Which of 11 crystals that contain lithium has a Young's modulus of 44 GPa, to within 2 GPa? We calculate the Young's modulus one candidate at a time with PBE in GPAW.

The table below lists the volume per atom of each candidate, taken from earlier calculations.

```
candidate       structure  volume per atom (Å³)
LiPd2Sn           Heusler                 16.02
LiCuAgTeS3I            P1                 24.83
Li3Cu          Cu3Au type                 15.42
Na3Li3Sb2            P3m1                 24.86
Cs2Li2Br3Cl          P4mm                 33.52
LiMg2Ga           Heusler                 18.71
LiInTe2             P-4m2                 33.66
Li3PSe2S2            Fmm2                 21.72
LiMg2Ag           Heusler                 18.62
LiAgS        half-Heusler                 18.15
Li2Al2SeS3             Pm                 21.32
```

Among crystals that contain lithium, a larger volume per atom has in earlier results mostly gone with a lower Young's modulus, and we use this to pick the next candidate. First we calculate LiCuAgTeS3I and obtain 26 GPa. Since the value is too low, we move to LiAgS, which has a smaller volume per atom (18.15 Å³). The result is 51 GPa. A linear estimate from the last two results places the target near a volume per atom of 20.02 Å³. The closest remaining candidate is Li2Al2SeS3, with 21.32 Å³. It gives 44 GPa. This crystal meets the target of 44 GPa, so the search stops after three runs.